Among 10 films with (11-20) faces, one with an ionisation energy of 5.84 eV within 0.08 eV is searched for. Each candidate is calculated in turn with r2SCAN using the unnamed plane-wave code.

The band gap of each candidate is known from earlier calculations and is listed below.

| candidate | crystal structure | film | band gap (eV) |
|---|---|---|---|
| RbPb2AsBr2(11-20) | P-6m2 | 8.6 Å | 1.043 |
| ScZnAlO4(11-20) | R3m | 6.4 Å | 3.731 |
| Al2GaIn2P5(11-20) | R3m | 8.0 Å | 1.715 |
| GaAlP2(11-20) | P3m1 | 3.8 Å | 2.373 |
| Hf2CN4(11-20) | P-3m1 | 5.3 Å | 1.890 |
| BaSb2O6(11-20) | P-31m | 10.8 Å | 2.953 |
| ZnMoN2(11-20) | P6_3/mmc | 5.8 Å | 0.235 |
| ScInCdO4(11-20) | R3m | 7.0 Å | 2.045 |
| MgZn3O4(11-20) | R3m | 8.1 Å | 2.004 |
| La2O3(11-20) | P-3m1 | 3.9 Å | 3.175 |

For films with (11-20) faces, earlier calculations indicate that the ionisation energy is mostly higher where the band gap is larger. Candidates are selected with this in mind.

For BaSb2O6(11-20), the first candidate, the ionisation energy comes out as 7.31 eV. Too high. A smaller band gap is chosen next, that of Al2GaIn2P5(11-20) (1.715 eV), which yields 5.72 eV. From a straight line through the two latest results, a band gap of about 1.808 eV is expected. Of the remaining crystals, Hf2CN4(11-20) (1.890 eV) is nearest, giving 4.97 eV. The result for Hf2CN4(11-20) moved away from the target, against the rule of thumb, so the band gap is not all that counts. The search is continued. Since the value is too low, GaAlP2(11-20) is calculated next for its larger band gap of 2.373 eV. The result is 6.09 eV. A linear estimate from the last two results places the target near a band gap of 2.265 eV. The closest remaining candidate, ScInCdO4(11-20) at 2.045 eV, yields 5.81 eV. This crystal is therefore the one that was sought, and the search ends.